In this section I look for the biaxial strain in the (001) plane that brings the volume per atom of La2LuYO6 (P2_1/c) to 15.23 Å³, within 0.02 Å³, with calculations done in VASP 6.6.1 at the PBE level. Only the settings 0, +1, +2 and +3 % were available for the runs.

I started with a run at 0 %, which gives 15.08 Å³. Physics gives a clear hint here: stretching a crystal usually gives it more volume. With the value too low, the next setting to try was +2 %, and it produced 15.38 Å³.

A linear estimate from the last two runs puts the target near +1.0 %, so I chose the nearest available setting, +1 %, where the result is 15.23 Å³. That is within the tolerance, so this run concluded the search.

For reference, every run from this search is collected in the following table, in the order they were made.

| strain (%) | volume per atom (Å³) |
|---|---|
| 0 | 15.08 |
| 2 | 15.38 |
| 1 | 15.23 |